## Searching crystals of four elements for a wanted minimum optical phonon frequency

The question is which of 10 crystals of four elements has a minimum optical phonon frequency of 181.1 cm⁻¹, to within 4.0 cm⁻¹. To answer it, we calculate the minimum optical phonon frequency candidate by candidate, using LDA in GPAW. From earlier calculations we already know the bulk modulus of each candidate. Here they are:

```
candidate	structure	bulk modulus (GPa)
Y2Ni2SiTe	R3m	105.04
La2YAlO6	R-3	170.22
ZnHgTeSe	R3m	53.76
ZrTaCN	P4/mmm	318.01
NaTi2BiO6	P4mm	112.53
Al3GaSbAs3	Cm	69.05
CaZnSbF	P4/nmm	62.47
InBPN	P3m1	145.55
AlGaIn2Sb4	P-42m	51.39
Si2Ge2SnC	P3m1	97.82
```

Earlier results for crystals of four elements show that those with a higher bulk modulus mostly have a higher minimum optical phonon frequency. We use this to guide our choice.

Our first candidate, CaZnSbF, gives 46.8 cm⁻¹. Too low. So we look for a higher bulk modulus and choose ZrTaCN, at 318.01 GPa. Its result is 181.6 cm⁻¹. With 181.6 cm⁻¹ for ZrTaCN, we have reached the target of 181.1 cm⁻¹, after two runs.